This section describes a search among 10 crystals that contain sulfur for an effective electron mass of 0.12 mₑ, allowing 0.01 mₑ. Candidates are calculated one at a time with LDA in PySCF. These calculations start from structures relaxed with r2SCAN, not with the method used for the properties themselves.

The table below lists the band gap of each candidate, as known from earlier calculations.

```
candidate     structure  band gap (eV)
CdPbS2             P3m1            1.0
SrCa2S3           P-3m1            2.4
AlAuS2         P6_3/mmc            1.5
LiAlS2         P6_3/mmc            1.8
AlCdS2Cl           P2/m            1.0
ZrSO       half-Heusler            1.0
Ag3PS3              R3c            1.1
Ag6AsPS6             R3            1.0
Pb4TeSeS2          Fmm2            0.4
GaTlS2           I4/mcm            0.4
```

We know from earlier results that, within crystals that contain sulfur, a larger band gap usually comes with a larger effective electron mass, and we let this guide the choice. Starting with ZrSO, we obtain an effective electron mass of 0.43 mₑ. To bring the value down, the next candidate is Pb4TeSeS2, with a smaller band gap, namely 0.4 eV. Its result is 0.12 mₑ. With this value inside the tolerance, the search is complete after two runs, and this crystal is the one sought.